The aim is to find the share of Te replaced by Se at which HgTe (zinc blende) has a density of 7.99 g/cm³ within 0.01 g/cm³, using PBEsol calculations in VASP. Runs are available only at 0, 25, 50, 75 and 100 %.

Run 1 at 25 %: 7.91 g/cm³. Too low, but one run gives no direction. A second run at 75 % yields 7.97 g/cm³. A straight line through the last two runs reaches the target at about 92 %. The nearest available setting, 100 %, gives 8.00 g/cm³. This meets the target of 7.99 g/cm³ within the allowed deviation. No further runs are needed.